Among 13 crystals that contain silicon, one with a formation energy of 0.71 eV/atom (tolerance 0.05 eV/atom) is wanted. Candidates are calculated singly with PET-OMat-S in UPET 0.3.1.

The table lists the mean nearest-neighbour distance of each candidate, taken from earlier calculations.

```
candidate     structure  mean nearest-neighbour distance (Å)
Si4Ge4SnPbC2         Cm                                 2.24
NbWSiC             Pmm2                                 2.32
CoNi2Si6         I4/mmm                                 2.32
Ni7PtSi8             Cm                                 2.30
Si5Pb3C4           P3m1                                 2.07
Al2Ni7Si2         P-6m2                                 2.34
Ni2Pd2SiGe         P4mm                                 2.37
NiSi              P2_13                                 2.36
VW3Si8             Immm                                 2.59
FeCo2Si6          P-3m1                                 2.32
Zr2HfMoSi4           Pm                                 2.57
NiMoSi2            P2_1                                 2.39
Ca3SiSe            P3m1                                 2.97
```

Previous results for crystals that contain silicon show mean nearest-neighbour distance and formation energy moving in opposite directions in most cases, with a larger mean nearest-neighbour distance usually paired with a lower formation energy. This guides the selection.

The first candidate is NbWSiC, with a formation energy of −0.06 eV/atom. The value falls short. Si5Pb3C4, with a smaller mean nearest-neighbour distance of 2.07 Å, is tried next and gives 0.73 eV/atom. This crystal matches the target of 0.71 eV/atom, and the search ends after two runs.